Among 9 crystals that contain cadmium, we look for one with a density of 5.89 g/cm³, within 0.05 g/cm³. We calculate candidates one by one with PBE in CP2K. The mean atomic mass is known for all candidates. The table collects it.

```
candidate            structure  mean atomic mass (u)
CsCdF3        cubic perovskite                  60.5
Cd3TeSeS                  P3m1                  96.0
Cd5Hg2Te6Se               Imm2                 129.1
Cd5PbTeSe2S3                Cm                  95.9
CdTiO3        cubic perovskite                  41.7
Cd4SeS3                     Pm                  78.1
Zn3CdTe4                 P-43m                 102.4
CaCdF4                    Pmmn                  38.1
Cd3HgTe3Se                  Cm                 124.9
```

Among crystals that contain cadmium, a higher mean atomic mass mostly goes with a higher density, according to earlier results. This guides our next pick.

We start with Cd3TeSeS, whose density comes out at 5.18 g/cm³. The result falls short, so we pick Cd5Hg2Te6Se, whose mean atomic mass is higher at 129.1 u. We obtain 5.96 g/cm³. A straight line through the last two results puts the target at a mean atomic mass of about 126.1 u. Of the candidates left, Cd3HgTe3Se comes nearest (124.9 u), and it gives 5.92 g/cm³. That value matches the target, 5.89 g/cm³, and the search ends after three runs.